LiInO2 (I4_1/amd): biaxial strain in the (001) plane required for a target minimum direct gap

Calculations with HSE06@PBE in GPAW 26.7.0 serve to find the biaxial strain in the (001) plane at which the minimum direct gap of LiInO2 (I4_1/amd) equals 3.69 eV within 0.01 eV. The crystal structures had been relaxed beforehand with PBE. Runs could be performed at -1.2, 0, +1.2 and +2.4 % and at no other settings.

Starting at +2.4 %, the result is 3.65 eV. The value from the first run, made at an extreme setting, lies below the target. With the search thus confined to one side, +1.2 % follows and gives 3.69 eV. The result meets the target of 3.69 eV within the tolerance, so the search stops here.